### Finding the share of C replaced by Si at which C (diamond) reaches a target Young's modulus

The Young's modulus of C (diamond) is to be brought to 729.25 GPa, within 50.00 GPa. The required share of C replaced by Si is found by runs with WC, done in SIESTA. Only the settings 0, 12.5, 50, 87.5 and 100 % are available for runs.

The first run is made at 100 %. It gives 151.44 GPa. Too low a value was returned by the first run. That run had been made at an extreme setting. For this reason the remaining candidates all lie on one side, and 87.5 % is taken next. The result is 173.05 GPa.

The step went the right way. It fell short, so 50 % is taken next. It gives 438.67 GPa. The last two runs are joined by a straight line. It meets the target at about 9 %. At 12.5 %, the nearest setting, 758.70 GPa is found. The target of 729.25 GPa is therefore reached within the tolerance. The search stops here.

The following table shows all runs described so far. Earlier runs are placed first.

| share replaced (%) | Young's modulus (GPa) |
|---|---|
| 100 | 151.44 |
| 87.5 | 173.05 |
| 50 | 438.67 |
| 12.5 | 758.70 |